Dependence of the mean nearest-neighbour distance of Ru (fcc) on thickness of a film with (311) faces

For Ru (fcc), the thickness of a film with (311) faces yielding a mean nearest-neighbour distance of 2.595 Å to within 0.003 Å is sought. PBE calculations with Quantum ESPRESSO are used for this purpose. Runs could be performed at 4.6, 6.9, 9.2 and 11.5 Å only.

At 11.5 Å, a value of 2.610 Å is obtained. The value from the first run at an extreme setting was found to be too high, which left settings on one side only. 6.9 Å was taken next and gave 2.568 Å. The target is bracketed by the runs at 6.9 Å and 11.5 Å. An intermediate setting, 9.2 Å, gives 2.595 Å. The target of 2.595 Å is thus met within the tolerance, and no further runs were required.